### Screening crystals that contain gold by density

Task: find, among 13 crystals that contain gold, a crystal whose density is 9.1 g/cm³ (tolerance 0.3 g/cm³). Method: PBE, program: VASP, one candidate per run.

The mean atomic mass is already known for each candidate and is listed below.

| candidate | mean atomic mass (u) |
|---|---|
| Mg4Au (P1) | 58.8 |
| Mg4Au (Cmmm) | 58.8 |
| Au2W (Pn-3m) | 192.6 |
| AuGe7 (Fm-3m) | 88.2 |
| Lu3Au (Fm-3m) | 180.5 |
| LuTlAu4 (P4/mmm) | 194.5 |
| Cu6Au2H (P4/mmm) | 86.2 |
| SrAuN2 (P4/mmm) | 78.2 |
| AuOs3 (P6/mmm) | 191.9 |
| CsAu (CsCl type) | 164.9 |
| Lu3Au (Im-3m) | 180.5 |
| TmAuB3 (R-3c) | 79.7 |
| AuS2 (Pnnm) | 87.0 |

Among crystals that contain gold, a higher mean atomic mass has mostly gone with a higher density in earlier results. The search uses this as a guide. The search begins with Cu6Au2H, which gives 11.7 g/cm³. To lower the result, Mg4Au (P1) is taken next, with a lower mean atomic mass of 58.8 u. It gives 3.7 g/cm³. A line through the last two points meets the target at a mean atomic mass of about 77.3 u. SrAuN2, with 78.2 u, lies closest and yields 9.0 g/cm³. The result is within the tolerance, so this is the crystal that was looked for.